Finding the pressure that gives Cr2GaCo (Heusler) its target density

Goal: find the pressure at which the density of Cr2GaCo (Heusler) reaches 7.565 g/cm³, within 0.010 g/cm³. We run RPBE calculations in VASP 6.6.1. The only settings we can calculate are 0, 1.5, 3, 4.5 and 6 GPa.

We begin with 0 GPa, which yields 7.338 g/cm³. The current value is too low. Because pressure raises the density, the search continues with 3 GPa and gets 7.490 g/cm³. We fit a straight line to the last two runs, which hits the target near 4.5 GPa. The run at 4.5 GPa, closest to that, gives 7.561 g/cm³. This meets the target of 7.565 g/cm³, so no further runs are needed.